Find the pressure at which CaSn2PbO6 (P4/mmm) has a density of 7.810 g/cm³, within 0.030 g/cm³. The runs use PET-MAD-S 1.6 in UPET. The available settings are limited to 0, 4, 8, 12 and 16 GPa.

At 0 GPa, the first run gives 7.281 g/cm³. Because pressure raises the density, a result that is too low calls for 8 GPa next. It gives 7.606 g/cm³. Drawing a straight line through the last two points puts the target near 13.0 GPa. We run the nearest setting, 12 GPa, and get 7.750 g/cm³. Not far enough yet. The next run, further along at 16 GPa, gives 7.885 g/cm³. Between 12 GPa and 16 GPa the result passes 7.810 g/cm³, but no available setting lies within the tolerance. Best: 12 GPa, giving 7.750 g/cm³. A straight line through the two results gives about 13.8 GPa for 7.810 g/cm³.